## GaBiO3 (C2/m): the strain along [001] under uniaxial stress that gives a chosen density

The question here is the strain along [001] under uniaxial stress at which the density of GaBiO3 (C2/m) comes to 7.798 g/cm³, within 0.005 g/cm³. It is answered by calculations with PBE in VASP 6.6.1. Calculations can be done at -0.8, 0, +0.8 and +1.6 % and at no other setting.

The first value, obtained at 0 %, is 7.839 g/cm³. It is known that stretching a crystal usually lowers its density. With the current value too high, the search continues at +0.8 %, which yields 7.808 g/cm³. The last change went the right way without reaching the target. Continuing to +1.6 % gives 7.785 g/cm³. Both +0.8 % and +1.6 % miss 7.798 g/cm³, although the target lies between their results and no setting exists between them. The best available choice is +0.8 %, which gives 7.808 g/cm³. A linear estimate puts the crossing near +1.15 %.